Required biaxial strain in the (001) plane for a target minimum direct gap in MgZnCd2S4 (Pm)

For MgZnCd2S4 (Pm), which biaxial strain in the (001) plane gives a minimum direct gap of 1.431 eV within 0.010 eV? Calculations with PBEsol in VASP 6.6.1 answer this. Results can be obtained only for -1.2, 0, +1.2 and +2.4 %.

The first run is at 0 %. It gives 1.640 eV. Too high, and one point cannot show the trend. Second run at -1.2 %: 1.652 eV. The last step went the wrong way. Next is +2.4 %, on the other side. It gives 1.431 eV. This falls within the tolerance, and the search is done.